## The band gap of crystals of space group Pm and the search for a target value

This section describes a search among 10 crystals of space group Pm for a band gap of 3.00 eV, allowing 0.10 eV. Candidates are calculated one at a time with PBE in Quantum ESPRESSO 7.5. For each candidate, the formation energy is already known from earlier calculations, and we list it below.

```json
[
  {"candidate": "Ir4Si3Ge", "formation energy (eV/atom)": -0.5749},
  {"candidate": "NiPdRu6Si4", "formation energy (eV/atom)": -0.3957},
  {"candidate": "Ga8Sb3As2P3", "formation energy (eV/atom)": -0.2569},
  {"candidate": "LuYSc2O6", "formation energy (eV/atom)": -3.5225},
  {"candidate": "Zn7HgSe7S", "formation energy (eV/atom)": -0.6334},
  {"candidate": "Ti3MoSi3Ge", "formation energy (eV/atom)": -0.5673},
  {"candidate": "Ti2Ta2CN", "formation energy (eV/atom)": -0.8951},
  {"candidate": "Si2Ge3SnN8", "formation energy (eV/atom)": -0.2635},
  {"candidate": "Si5GeN8", "formation energy (eV/atom)": -0.9050},
  {"candidate": "Al4Ga3BN8", "formation energy (eV/atom)": -0.8788}
]
```

To guide the choice, we rely on earlier results for crystals of space group Pm: in these, a higher formation energy is mostly found together with a smaller band gap. The search opens with NiPdRu6Si4, which gives 0.00 eV. To raise the value, the next candidate is Si5GeN8, with a lower formation energy, namely −0.9050 eV/atom. Its result is 3.93 eV. From a straight line through the two latest results, the target should be near a formation energy of −0.7845 eV/atom. The nearest candidate left is Al4Ga3BN8, at −0.8788 eV/atom, with a result of 3.03 eV. With this value inside the tolerance, the search is complete after three runs, and this crystal is the one sought.